### A target band gap in crystals that contain germanium

Take 12 crystals that contain germanium. We're looking for a band gap of 0.182 eV, to within 0.040 eV. We compute one candidate at a time, with PBE+D2 in Quantum ESPRESSO 7.5. Before these runs, the structures had already been relaxed, using rev-vdW-DF2. For each candidate we already know the mean atomic mass. Here it is:

| candidate | structure | mean atomic mass (u) |
|---|---|---|
| Ge2Sn2Te3Se | Pm | 105.56 |
| Ge4Se3S | Pmm2 | 69.94 |
| Mo2GeSnTe6 | R3 | 114.88 |
| GeSnTeSe | Pm | 99.48 |
| VGe2SbTe5 | P3m1 | 106.22 |
| GeSb2Te4 | R-3m | 118.08 |
| ScGe2SbS5 | P3m1 | 52.48 |
| GeSnPCl | Pmn2_1 | 64.44 |
| Si7Ge3C4 | R3m | 33.04 |
| GeSb2Se4 | R3m | 90.29 |
| ZnGeO2 | C2/m | 42.50 |
| Ge4TeSe2S | Cm | 76.02 |

Here is a useful trend. Among crystals that contain germanium, when the mean atomic mass is higher, the band gap is mostly smaller. Earlier results show this. We follow it.

Start with GeSnTeSe. It comes out at 0.250 eV. Too high. So next we want a higher mean atomic mass. That's VGe2SbTe5, at 106.22 u. It gives 0.000 eV. The straight line through the last two results hits the target near 101.31 u in mean atomic mass. Of the crystals left, Ge2Sn2Te3Se is nearest, with 105.56 u. It comes out at 0.164 eV. That is within the tolerance of the target. So we have found it, after three runs.